Calculations with PBEsol in VASP were used to determine the pressure for which BaTiCuO4 (I4mm) reaches a density of 6.24 g/cm³, within 0.01 g/cm³. Calculations are available only at 0, 2, 4, 6 and 8 GPa, so the answer is limited to these settings.

A first calculation at 0 GPa yields 5.94 g/cm³.

Given that pressure raises the density, a value that is too low points toward 4 GPa, and the run there gave 6.10 g/cm³.

By a linear estimate from the last two results the target lies near 7.5 GPa, so the next run was at 8 GPa, the closest available, giving 6.24 g/cm³.

That is close enough to the target, 6.24 g/cm³, and the search stops here after three runs.